### Searching crystals of space group Imm2 for a wanted minimum direct gap

Here we have 13 crystals of space group Imm2, and we look for one with a minimum direct gap of 2.2 eV, within 0.1 eV. The minimum direct gap is calculated for one candidate at a time with HSE06 in VASP. A different method, r2SCAN, was used earlier to relax the crystal structures. The table below lists the mean atomic mass of each candidate, which we already know.

```
candidate   mean atomic mass (u)
Cd3SeS2                     80.1
Al2InP2N                    40.8
Si5Sn                       43.2
Al2GaB2As5                  52.0
AlIn2SbAs2                  88.0
Mg3SeS2                     36.0
AlGa2As2P                   57.9
LuYAl2O6                    41.4
SiGe                        50.4
Ga2InP3                     57.9
ZnCd2Te3                   112.2
Ga3Sb2As                    87.9
In3AsP2                     80.2
```

Earlier results for crystals of space group Imm2 show that those with a higher mean atomic mass mostly have a smaller minimum direct gap. We use this to guide our choice. We begin with Ga3Sb2As, and the result is 0.8 eV. The value is below the target. We move to a lower mean atomic mass and pick Ga2InP3, with 57.9 u, which gives 2.2 eV. This is the one we were after, with the target of 2.2 eV met, and the search ends after two runs.